Calculations with PBE in VASP are made for one candidate at a time, to find which of 14 films that contain nickel has a density of states near the Fermi level of 1.21 states/eV per atom within 0.04 states/eV per atom.

Values of the mean nearest-neighbour distance, obtained in earlier calculations, are given for each candidate in the following table.

```
candidate        crystal structure                     film  mean nearest-neighbour distance (Å)
Fe2CoNi(110)                P4/mmm                    3.6 Å                               2.4340
Al3NiCu(11-20)                P3m1                    6.2 Å                               2.4356
CoNiSi2(100)                Pmn2_1                    4.7 Å                               2.2436
NiPtGe2(010)                P2_1/m                    5.5 Å                               2.3854
Ni3Cu3Pd2(111)                   –   8 Å, Cu at the surface                               2.5479
Co2NiSi6(11-20)              P-3m1                    3.8 Å                               2.2929
SrCoNiAs2(100)               I-4m2                    8.1 Å                               2.4698
NiPdSiGe(100)               Pmn2_1                    3.5 Å                               2.2744
ZrNi(001)                     Cmcm                    4.0 Å                               2.4973
MnNi6Pt(111)                     –   8 Å, Mn at the surface                               2.5223
NbNi2Mo(001)                     –  11 Å, Nb at the surface                               2.5537
Ni2Pt3(111)                      –  12 Å, Ni at the surface                               2.6179
Ni3Sn(0001)               P6_3/mmc                    4.3 Å                               2.5056
NiAg(11-20)                WC type                    8.2 Å                               2.4996
```

It is known from earlier results for films that contain nickel that the density of states near the Fermi level is mostly higher when the mean nearest-neighbour distance is larger. The search is directed accordingly.

Co2NiSi6(11-20) is calculated first and yields 0.52 states/eV per atom.

As the value is too low, SrCoNiAs2(100) is calculated next, its mean nearest-neighbour distance being larger at 2.4698 Å. The result is 0.61 states/eV per atom.

The result falls short of the target, and a candidate with a larger mean nearest-neighbour distance is therefore chosen, namely Ni2Pt3(111) (2.6179 Å). It yields 1.89 states/eV per atom.

The last two results, joined by a straight line, suggest a mean nearest-neighbour distance of about 2.5392 Å. Among those left, Ni3Cu3Pd2(111) (2.5479 Å) is closest, and it gives 1.23 states/eV per atom.

The target is met by this crystal, so no further candidates are examined.